Which of 8 sheets that contain chlorine has an electron affinity of 4.5 eV, within 0.1 eV? We calculate the electron affinity candidate by candidate with LDA in GPAW. The structures come from a prior relaxation with r2SCAN+D3(BJ). We take the band gap of each candidate from earlier calculations and collect it in the table below.

| candidate | form | band gap (eV) |
|---|---|---|
| YCl3 | 2 layers | 4.5 |
| CdCl2 | parallel, Cl over Cl | 3.7 |
| AlCl3 | 3 layers | 5.2 |
| Cd3Br4Cl2 | single layer | 3.4 |
| MgCl2 | single layer | 4.4 |
| BeCl2 | single layer | 6.2 |
| ScAlCl6 | single layer | 3.7 |
| AlClO | 2 layers | 5.7 |

Among sheets that contain chlorine, a larger band gap has mostly gone together with a smaller electron affinity in earlier results, and the search makes use of this.

The first candidate is YCl3, and its electron affinity comes out as 3.8 eV. The result lies below the target. We move to a smaller band gap and choose CdCl2 (3.7 eV), which yields 4.4 eV. That is within the tolerance, so the search has found its crystal.